## Searching over the biaxial strain in the plane normal to [001] for a wanted shortest interatomic distance of BN (P6_3/mmc)

We vary the biaxial strain in the plane normal to [001] for BN (P6_3/mmc). The goal is a shortest interatomic distance of 1.41 Å, within 0.01 Å. The calculations use r2SCAN+rVV10 in the unnamed code. The runs are limited to -4.4, -3.02, 0 and +2.4 %.

A first run at 0 % gives 1.44 Å.

So far the result is too high. Since stretching a crystal usually moves its atoms apart, we move to −3.02 %. The result is 1.40 Å. The search ends here. At −3.02 % the value is 1.40 Å, which meets the target of 1.41 Å. It took two runs.